**The Young's modulus across crystals that contain molybdenum and the search for a chosen value**

This section seeks, among 15 crystals that contain molybdenum, a crystal whose Young's modulus equals 195.0 GPa to within 20.0 GPa, with each candidate calculated in turn using PBEsol as implemented in the unnamed plane-wave code. The formation energy of each candidate, known from earlier calculations, is listed in the following table.

```json
[
  {"candidate": "IrRuWMo (Pmmm)", "formation energy (eV/atom)": -0.145},
  {"candidate": "TaV2MoC4 (C2/m)", "formation energy (eV/atom)": -0.409},
  {"candidate": "CoMo2 (I4/mcm)", "formation energy (eV/atom)": -0.002},
  {"candidate": "TiMoCN (P4mm)", "formation energy (eV/atom)": -0.807},
  {"candidate": "Ta5CoMo4 (P4/mmm)", "formation energy (eV/atom)": -0.172},
  {"candidate": "W2MoSi6 (C2/m)", "formation energy (eV/atom)": -0.502},
  {"candidate": "Mo2N (P-31m)", "formation energy (eV/atom)": -0.421},
  {"candidate": "TiVMo2N4 (P3m1)", "formation energy (eV/atom)": -1.026},
  {"candidate": "PtRhMo6 (Pm-3)", "formation energy (eV/atom)": -0.064},
  {"candidate": "TiTaAlMo (P4mm)", "formation energy (eV/atom)": -0.278},
  {"candidate": "TiCo3Rh3Mo (P4mm)", "formation energy (eV/atom)": -0.325},
  {"candidate": "AgPtMo6 (Pm-3)", "formation energy (eV/atom)": 0.112},
  {"candidate": "MoPb2 (P6_222)", "formation energy (eV/atom)": 0.667},
  {"candidate": "CuRuMo2 (P4mm)", "formation energy (eV/atom)": 0.222},
  {"candidate": "ZrMoSi2 (R-3m)", "formation energy (eV/atom)": -0.297}
]
```

Among crystals that contain molybdenum, a higher formation energy has mostly gone together with a lower Young's modulus in earlier results, which provides a guide for the search.

Starting with Mo2N, the calculation gives a Young's modulus of 362.3 GPa. Because the value exceeds the target, AgPtMo6 is tried next, since its formation energy of 0.112 eV/atom is higher. It returns 228.2 GPa. A straight line through the last two results puts the target at a formation energy of about 0.244 eV/atom. Among the remaining candidates, CuRuMo2 comes nearest, with 0.222 eV/atom, and it gives 175.2 GPa. The search therefore ends with this crystal, which matches the target of 195.0 GPa after three runs.